It was to be found at which pressure the volume per atom of HfNiSi (half-Heusler) comes to 15.400 Å³, within 0.030 Å³. For this, calculations were run with PBEsol in VASP 6.6.1. The answer has to be looked for among 0, 2, 4 and 8 GPa, since runs are possible at these settings only.

The first run, at 0 GPa, gave 15.599 Å³. It is known that pressure lowers the volume per atom. With the current value too high, the search was therefore moved to 2 GPa, where 15.419 Å³ was found. This lies within the tolerance, and the search was stopped after two runs.